# A target effective electron mass among crystals of three elements

Among 12 crystals of three elements, the task is to identify a crystal whose effective electron mass equals 0.19 mₑ within 0.03 mₑ. Each candidate in turn is calculated with PBEsol in VASP 6.6.1.

Earlier calculations provide the band gap of each candidate, and the table below summarises them.

<table>
<tr><th>candidate</th><th>structure</th><th>band gap (eV)</th></tr>
<tr><td>Ge5PbC6</td><td>P3m1</td><td>0.89</td></tr>
<tr><td>RbAgS</td><td>P4/nmm</td><td>0.59</td></tr>
<tr><td>Na2Si2Se5</td><td>Cmcm</td><td>2.43</td></tr>
<tr><td>MgZn5S6</td><td>Pmm2</td><td>2.21</td></tr>
<tr><td>LiBiO3</td><td>R3c</td><td>0.81</td></tr>
<tr><td>TiGe2O6</td><td>C222</td><td>4.10</td></tr>
<tr><td>CdSnP2</td><td>I-42d</td><td>0.36</td></tr>
<tr><td>Mg3Ag2S4</td><td>P-43m</td><td>1.09</td></tr>
<tr><td>Y5AlN6</td><td>P31m</td><td>1.59</td></tr>
<tr><td>YAlF6</td><td>P4/mmm</td><td>6.54</td></tr>
<tr><td>KClO4</td><td>I4_1/a</td><td>5.53</td></tr>
<tr><td>Al2GeO4</td><td>spinel</td><td>1.83</td></tr>
</table>

Among crystals of three elements, earlier results show that those with a larger band gap mostly also have a larger effective electron mass. This trend guided the choice of candidates. The first candidate is LiBiO3, and its effective electron mass comes out as 0.49 mₑ. With the result too high, CdSnP2 is chosen next for its smaller band gap of 0.36 eV. It gives 0.04 mₑ. A straight line through the last two results puts the target at a band gap of about 0.51 eV. Of the remaining candidates, RbAgS comes nearest, with 0.59 eV, and it gives 0.18 mₑ. With this result the search is complete: this crystal is the one that was looked for, and it took three runs to find it.